Target for Ti2InC (P6_3/mmc): a volume per atom of 14.624 Å³, within 0.040 Å³. I change the pressure and calculate each setting with PBEsol in GPAW 26.7.0. I can only run the calculations at 0, 2.5, 5, 7.5 and 10 GPa.

First setting tried: 7.5 GPa. Result: 13.961 Å³. Result is too low. From physics, pressure lowers the volume per atom. Next I ran 5 GPa, and it gave 14.168 Å³.

By a straight line through the last two results, the target lies at about -0.5 GPa. I ran the nearest setting, 0 GPa, and got 14.639 Å³. Close enough to 14.624 Å³. Search done.